The search covers 13 crystals of space group P3m1 that contain sulfur. The goal is a band gap of 1.049 eV, within 0.100 eV. One by one, candidates get an LDA calculation in GPAW. For each candidate, the formation energy comes from earlier calculations. They are listed here.

| candidate | formation energy (eV/atom) |
|---|---|
| Cu8SeS7 | -0.2731 |
| MgSnPbS3 | -0.8550 |
| Mg3ZnS4 | -1.3533 |
| Mg8SeS7 | -1.4808 |
| ZnHg2S3 | -0.4573 |
| Ga3InSeS3 | -0.6352 |
| Sn2Se3S | -0.3764 |
| Pb3TeSeS | -0.4858 |
| Ga2In2Se3S | -0.5258 |
| CdHgS2 | -0.4850 |
| Hg8Te2Se3S3 | -0.2036 |
| In4SeS3 | -0.5738 |
| Zn3CdS4 | -0.8336 |

Earlier results give a useful hint, at least for crystals of space group P3m1 that contain sulfur. The formation energies and band gaps mostly move in opposite directions. So a candidate with a higher formation energy likely has a smaller band gap. The search begins with Hg8Te2Se3S3. The calculation gives 0.000 eV. The result is below the target. We turn to a crystal with a lower formation energy: Ga3InSeS3, at -0.6352 eV/atom. Its result is 1.072 eV. That is close enough to 1.049 eV. The search among the crystals ends here.